Problem: which of the 12 crystals that contain cobalt has a longitudinal speed of sound of 5.09 km/s, to within 0.10 km/s? The longitudinal speed of sound is calculated with r2SCAN in GPAW, one candidate at a time. Earlier calculations give the volume per atom of each candidate, listed below.

\begin{tabular}{lr}
\hline
candidate & volume per atom (Å³) \\
\hline
MnGaCo2 (Heusler) & 11.5 \\
CoGe (P2\_13) & 12.0 \\
CoSi (P2\_13) & 10.6 \\
CoGe2 (fluorite) & 14.6 \\
CoRu2W (P4/mmm) & 13.3 \\
CoGe (CsCl type) & 12.2 \\
MnCo2Ge (Heusler) & 11.6 \\
Hf2CoPd (Heusler) & 17.2 \\
LiCo2Si (Heusler) & 10.0 \\
LiGa2Co (Heusler) & 12.3 \\
LiCoIrSi (F-43m) & 11.2 \\
FeCo (CsCl type) & 11.5 \\
\hline
\end{tabular}

Among crystals that contain cobalt, a larger volume per atom has mostly gone with a lower longitudinal speed of sound in earlier results, and we use this to choose.

1. Candidate 1 is LiCo2Si, with a longitudinal speed of sound of 7.67 km/s.
2. Too high, so CoRu2W is tried next, with its larger volume per atom of 13.3 Å³. Result: 6.23 km/s.
3. Since the value exceeds the target, we choose a larger volume per atom: CoGe2 (14.6 Å³), which gives 5.04 km/s.

We have found the crystal matching 5.09 km/s, after three runs.